Finding the biaxial strain in the (0001) plane at which GaAgO2 (R-3m) reaches a target volume per atom

Which biaxial strain in the (0001) plane gives GaAgO2 (R-3m) a volume per atom of 12.22 Å³, allowing 0.02 Å³? The answer comes from calculations with PBEsol, run in VASP. Runs can only be done at 0, +0.75, +1.5 and +2.25 %. Nothing in between is available.

The search begins at 0 %, with a result of 11.93 Å³. So far the result is too low. It is known that stretching a crystal usually gives it more volume. This points to +1.5 % as the next setting, and it gives 12.22 Å³. This meets the tolerance, which ends the search after two runs.